### Pressure as a means to set the volume per atom of GaCuO2 (Cmc2_1)

This section finds the pressure at which GaCuO2 (Cmc2_1) has a volume per atom of 10.43 Å³, within 0.04 Å³. The runs use LDA in SIESTA 5.4.2. Runs are available only at 0, 2.5, 5, 7.5 and 10 GPa.

Starting at 0 GPa, the value is 11.15 Å³. So far the value is too high. It is known that pressure lowers the volume per atom. The search therefore moves to 2.5 GPa, which gives 10.95 Å³. A straight line through the last two points crosses the target at about 9.0 GPa. The run at 10 GPa, the nearest setting, gives 10.44 Å³. This is within the tolerance. The search ends here.